Finding the biaxial strain in the (001) plane that gives Al3CoNi2 (P4/mmm) the volume per atom we want

So, for Al3CoNi2 (P4/mmm): which biaxial strain in the (001) plane brings its volume per atom to 11.936 Å³, to within 0.009 Å³? We'll work it out with CHGNet 0.3.0, using the chgnet package. We can only run it at -1, 0, +1 and +2 %, so those are the settings to pick from.

First try: −1 %, which gives 11.832 Å³. The value so far is too low, and we know that stretching a crystal usually gives it more volume. That points us to 0 %, which gives 11.882 Å³. The linear estimate from the last two runs puts the target at about +1.1 %. At +1 %, the nearest option, we get 11.930 Å³. So we're within the tolerance, and that ends the search.